**Screening cadmium-doped crystals for a given change in volume per atom**

The aim is to find, among 11 cadmium-doped crystals, one with a change in volume per atom of 1.93 %, within 0.20 %. Candidates are calculated one after the other with PBEsol in VASP.

From earlier calculations, the distance to the site's neighbours is known for each candidate. The values are:

```json
[
  {"candidate": "InCuO2", "crystal structure": "R-3m", "defect": "Cd-doped, cell of 28 atoms", "mean distance to neighbours (Å)": 2.2997},
  {"candidate": "AlIn2SbAs2", "crystal structure": "P3m1", "defect": "Cd-doped, cell of 24 atoms", "mean distance to neighbours (Å)": 2.7216},
  {"candidate": "InGaZnO4", "crystal structure": "R3m", "defect": "Cd-doped, cell of 28 atoms", "mean distance to neighbours (Å)": 2.1396},
  {"candidate": "Mg3TeSeS", "crystal structure": "P3m1", "defect": "Cd-doped, cell of 24 atoms", "mean distance to neighbours (Å)": 2.6174},
  {"candidate": "Li3Al2GaO6", "crystal structure": "C2/m", "defect": "Cd-doped, cell of 36 atoms", "mean distance to neighbours (Å)": 2.1635},
  {"candidate": "TaBiSN2", "crystal structure": "P-6m2", "defect": "Cd-doped, cell of 30 atoms", "mean distance to neighbours (Å)": 2.3225},
  {"candidate": "InAuTe2", "crystal structure": "P3m1", "defect": "Cd-doped, cell of 36 atoms", "mean distance to neighbours (Å)": 2.8574},
  {"candidate": "Al4Bi2O9", "crystal structure": "Pbam", "defect": "Cd-doped, cell of 30 atoms", "mean distance to neighbours (Å)": 2.2491},
  {"candidate": "AlN", "crystal structure": "wurtzite", "defect": "Cd-doped, cell of 36 atoms", "mean distance to neighbours (Å)": 2.1642},
  {"candidate": "GaN", "crystal structure": "wurtzite", "defect": "Cd-doped, cell of 36 atoms", "mean distance to neighbours (Å)": 2.1729},
  {"candidate": "Zn2SeS", "crystal structure": "P-4m2", "defect": "Cd-doped, cell of 32 atoms", "mean distance to neighbours (Å)": 2.5010}
]
```

The search is guided by earlier results for cadmium-doped crystals, in which a larger distance to the site's neighbours mostly came with a smaller change in volume per atom.

The search starts with Cd-doped AlN, which gives 2.57 %.

Since the value is above the target, the search moves to a larger distance to the site's neighbours. Cd-doped Al4Bi2O9, at 2.2491 Å, yields -0.85 %.

A straight line through the two latest results gives a distance to the site's neighbours of about 2.1801 Å. Cd-doped GaN comes nearest with 2.1729 Å, and its result is 1.97 %.

With this result inside the tolerance, the crystal is identified and the search is complete after three runs.